# Tuning the in-plane stress of Si3SnC4 (P-43m) by biaxial strain in the (111) plane

This section determines the biaxial strain in the (111) plane at which the in-plane stress of Si3SnC4 (P-43m) reaches -3.1 GPa, within 0.4 GPa, using MACE-MPA-0 calculations in MACE 0.3.16. Calculations are available only at the settings -1, -0.5, +0.5 and +1 %.

A first calculation at +0.5 % yields 2.1 GPa. It is known that more stretching needs more tensile stress. As the result so far is too high, the search moves to -0.5 %, where the value is -2.2 GPa. The last step moved in the right direction but not far enough, so the next run is made at -1 %. It gives -4.4 GPa. The search ends without a setting that satisfies the tolerance. The results for -1 % and -0.5 %, adjacent among the available settings, bracket the target of -3.1 GPa without falling within the tolerance of it. The closest result is -2.2 GPa, obtained with -0.5 %. A straight line between the two results meets the target near -0.70 %.